# Strain along [100] under uniaxial stress as a control parameter for the volume per atom of Ga2PN (P-4m2)

For Ga2PN (P-4m2), the strain along [100] under uniaxial stress required to bring the volume per atom to 15.77 Å³, within 0.02 Å³, was established by a series of PBE calculations with VASP. No runs are possible at settings other than -3.6, -2.4, -1.2 and 0 %.

The first calculation, performed at -1.2 %, yielded 15.87 Å³.

The value obtained so far was too high. Since stretching a crystal usually gives it more volume, the search moved to -2.4 %, which gave 15.77 Å³. The deviation from the target of 15.77 Å³ is smaller than the tolerance, and the search was stopped at this point.